Calculations with VASP at the PBEsol level were used to find the biaxial strain in the (001) plane for which the in-plane stress of Ag2O (Pn-3m) lies within 0.010 GPa of 0.085 GPa. Only a fixed set of settings could be run, namely -2, -1, +1 and +2 %.

My first calculation was made at -2 % and gave -0.106 GPa. It is known that more stretching needs more tensile stress. Because the current value was too low, this pointed to +1 % as the next setting, and the run there gave 0.019 GPa. The last two runs, joined by a straight line, point to about +2.6 %. I therefore calculated at +2 % and obtained 0.092 GPa. With this value inside the tolerance, I ended the search, having made three runs.

For reference, every run mentioned in this article appears in the table below, in the sequence in which it was made.

| strain (%) | in-plane stress (GPa) |
|---|---|
| -2 | -0.106 |
| 1 | 0.019 |
| 2 | 0.092 |